## Tuning the uniaxial stress of Ga2O3 (C2/m) by strain along [100] under uniaxial stress

For Ga2O3 (C2/m), the strain along [100] under uniaxial stress is sought at which the uniaxial stress comes to -2.1 GPa, with a tolerance of 0.2 GPa. Each run uses GFN1-xTB as implemented in tblite. The available runs are restricted to the settings -2, -1, +1 and +2 %.

At +2 %, the first run yields 1.8 GPa. It is known that more stretching needs more tensile stress. With the present value too high, the appropriate next setting is -1 %, and it gives -1.0 GPa. From the last two runs, a linear estimate puts the target at approximately -2.2 %. The next run is therefore at -2 %, the nearest setting available, and gives -2.0 GPa. With -2.0 GPa at -2 %, the target of -2.1 GPa is met. In total, three runs were needed.